Among 10 crystals that contain beryllium, we seek one whose minimum direct gap is 2.32 eV, within 0.10 eV. Calculations with AM05 in SIESTA 5.4.2 check the candidates one at a time. Here are the candidates with their mean atomic mass, which is already known.

| candidate | mean atomic mass (u) |
|---|---|
| Ca3BeF8 (Cmmm) | 23.44 |
| ZnBe3SeO3 (Pm) | 27.42 |
| ZnBeS2 (R3m) | 34.63 |
| Zn3Be2Se2S3 (R3m) | 46.83 |
| BeCdO2 (P3m1) | 38.36 |
| NaBeAs (half-Heusler) | 35.64 |
| Zn2Be2Te3S (Cm) | 70.46 |
| ZnBeO2 (P3m1) | 26.60 |
| Be2TeS (P-4m2) | 44.42 |
| BeCd3Te2Se2 (P3m1) | 94.92 |

Among crystals that contain beryllium, a higher mean atomic mass mostly goes with a smaller minimum direct gap, according to earlier results. The search uses this to pick the next candidate.

First up is ZnBe3SeO3, with a minimum direct gap of 0.68 eV. That is too low. So the next crystal should have a lower mean atomic mass. We pick Ca3BeF8, with 23.44 u. It gives 5.91 eV. That is too high. So the next crystal should have a higher mean atomic mass. We pick ZnBeO2, with 26.60 u. It gives 2.26 eV. That matches the target of 2.32 eV. The search ends here, after three runs.